The question considered here is which biaxial strain in the (001) plane gives ZrNiGe2 (Pmn2_1) a density of 7.74 g/cm³, to within 0.01 g/cm³. It is answered with PET-OMAD-S calculations carried out in UPET. The set of settings at which calculations were possible is limited to 0, +0.5, +1 and +1.5 %.

The starting point is 0 %, for which the calculation returns 7.76 g/cm³.

Given that the present result is too high, and given that stretching a crystal usually lowers its density, the appropriate next setting is +0.5 %. It gives 7.71 g/cm³.

No available setting meets the target. The target of 7.74 g/cm³ lies between the results for the neighbouring settings 0 % and +0.5 %, yet neither result falls within the tolerance. The closer of the two is 0 %, with 7.76 g/cm³. Linear interpolation between them reaches the target at approximately +0.20 %.